Target volume per atom of K2TaNbO6 (R3m) and the corresponding biaxial strain in the (0001) plane

For K2TaNbO6 (R3m), the biaxial strain in the (0001) plane that brings the volume per atom to 13.45 Å³ within 0.03 Å³ was sought through calculations with PBE in VASP 6.6.1. The settings available for the runs are limited to 0, +0.75, +1.5 and +2.25 %.

At +2.25 %, the first calculation yielded 13.71 Å³. The result up to this point was too high. This, together with the fact that stretching a crystal usually gives it more volume, led to +0.75 % being calculated next, and 13.39 Å³ was obtained.

As the target is bracketed by +0.75 % and +2.25 %, the next calculation was carried out at +1.5 %, which gave 13.54 Å³. The search ended without a suitable setting. The target of 13.45 Å³ lies between the results for the neighbouring settings +0.75 % and +1.5 %, but neither is within the tolerance. The closer of the two is +0.75 %, with 13.39 Å³, and a straight line between the two results reaches the target at about +1.05 %.